We search 13 crystals of three elements for one with a maximum atomic spin moment of 6.60 μB, allowing 0.20 μB either way. Each candidate is calculated on its own, with PBE+U in VASP 6.6.1.

The table below lists the volume per atom for each candidate, taken from earlier calculations.

| candidate | structure | volume per atom (Å³) |
|---|---|---|
| Cr2TeO6 | P4_2/mnm | 10.94 |
| Eu5MgSb3 | P6_3/mcm | 32.61 |
| Eu2Ag12As7 | P-6 | 20.56 |
| BaMn2F7 | C2/c | 14.45 |
| Eu2In8Pd | P4/mmm | 26.05 |
| V3CdO7 | R-3 | 13.20 |
| GdNiSn | Pnma | 20.99 |
| V2Zn2O7 | C2/c | 14.08 |
| Ca2Ni9O13 | C2/m | 10.11 |
| KMnF5 | Cmce | 16.84 |
| Sr3Co2O5 | Immm | 14.63 |
| K3Mn2F9 | P1 | 16.67 |
| MnBi2O4 | P4/ncc | 16.80 |

Here is a helpful pattern from earlier results: among crystals of three elements, the volume per atom and the maximum atomic spin moment mostly rise together. So we let the volume per atom guide our choice.

We begin with V2Zn2O7, and the result is 0.00 μB. To bring the value up, we go to a crystal with a larger volume per atom: Eu5MgSb3, at 32.61 Å³. This gives 6.82 μB. The value is above the target. We move to a smaller volume per atom and pick Eu2In8Pd, with 26.05 Å³, which gives 6.73 μB. We have found our crystal, so the search is finished.